Which of 8 films that contain lead has a band gap of 0.89 eV, within 0.06 eV? The candidates are calculated one by one with PBE in Quantum ESPRESSO. For each candidate, the mean nearest-neighbour distance has been obtained in earlier calculations. These values are as follows.

| candidate | crystal structure | film | mean nearest-neighbour distance (Å) |
|---|---|---|---|
| PbTe(001) | rock salt | 16.4 Å | 3.160 |
| SiPbC2(11-20) | R3m | 6.8 Å | 1.844 |
| PdPb2(101) | I4/mcm | 9.1 Å | 2.881 |
| MgPb(001) | C2/m | 5.4 Å | 3.184 |
| SiGePb4(101) | P4/mmm | 16.6 Å | 3.043 |
| Pb5TeS4(110) | C2/m | 8.2 Å | 2.765 |
| PbSbBrO2(100) | I4mm | 3.9 Å | 2.323 |
| Cs2PbCl6(111) | Fm-3m | 12.5 Å | 2.830 |

Earlier results for films that contain lead show that those with a larger mean nearest-neighbour distance mostly have a smaller band gap. This guides the choice of candidates.

1. Starting with Pb5TeS4(110), the calculation gives a band gap of 1.15 eV.
2. Since the value is too high, a candidate with a larger mean nearest-neighbour distance follows, namely Cs2PbCl6(111) with 2.830 Å. The calculation gives 1.53 eV.
3. For Cs2PbCl6(111), the result deviates further from the target, which the rule of thumb does not predict. Factors other than the mean nearest-neighbour distance evidently contribute, and the search continues. With the value too high, PbTe(001) is chosen next for its larger mean nearest-neighbour distance of 3.160 Å. Its result is 0.89 eV.

The search is complete, since this crystal meets the target, 0.89 eV.